A target surface energy among films that contain zirconium

The question here is which of 10 films that contain zirconium has a surface energy of 2.78 J/m², within 0.05 J/m². The surface energy is calculated with LDA in SIESTA, one candidate at a time.

Earlier calculations give the mean nearest-neighbour distance for every candidate, as shown in the following table.

| candidate | crystal structure | film | mean nearest-neighbour distance (Å) |
|---|---|---|---|
| Zr3CN2(010) | Immm | 9.3 Å | 2.1965 |
| ZrAg(001) | P4/nmm | 13.1 Å | 2.8412 |
| ZrHfO4(010) | Pc | 10.1 Å | 2.0424 |
| ZrTiSi2(100) | Pmn2_1 | 9.2 Å | 2.4839 |
| SrZrO2(11-20) | R3m | 5.5 Å | 2.0729 |
| ZrTiO4(001) | I4_1/a | 5.2 Å | 1.8686 |
| Zr2AuIrSn2(11-20) | R3m | 9.0 Å | 2.6576 |
| ZrNiSi2(010) | Pmn2_1 | 11.4 Å | 2.4086 |
| ZrHf3O8(010) | Cmmm | 10.4 Å | 1.9999 |
| ZrIr3(111) | Cu3Au type | 4.6 Å | 2.6416 |

Among films that contain zirconium, a larger mean nearest-neighbour distance has mostly gone with a higher surface energy in earlier results. We use this to pick the next candidate.

We start with SrZrO2(11-20). Its surface energy is 0.77 J/m².

The value lies below the target. The next candidate, ZrAg(001), has a larger mean nearest-neighbour distance of 2.8412 Å and yields 2.77 J/m².

This is the crystal we were looking for, and the search ends here.